The task is to find the biaxial strain in the (001) plane at which LaP (rock salt) has a density of 4.97 g/cm³, within 0.03 g/cm³. The runs use PBE+D3(BJ) in CP2K. The calculations can be done at -3, -1.5, 0, +1.5 and +3 % and at no other setting.

The first run is at +1.5 %. It gives 5.09 g/cm³. Because stretching a crystal usually lowers its density and the current value is too high, the next setting to try is +3 %. This yields 4.97 g/cm³. The tolerance is met. The search stops here.